To establish the pressure that gives CaO (rock salt) a volume per atom of 12.990 Å³ (tolerance 0.040 Å³), a series of r2SCAN calculations was performed with VASP. Runs are available at 0, 3, 6 and 9 GPa and at no other settings.

At 0 GPa, the initial run gave a value of 13.904 Å³.
It is known that pressure lowers the volume per atom. With the current value too high, the search moved to 6 GPa, where the result was 13.274 Å³.
From a linear estimate through the last two runs, the target should be reached at roughly 8.7 GPa. At 9 GPa, the closest accessible setting, the value was 13.009 Å³.
With this value inside the tolerance, the search was concluded.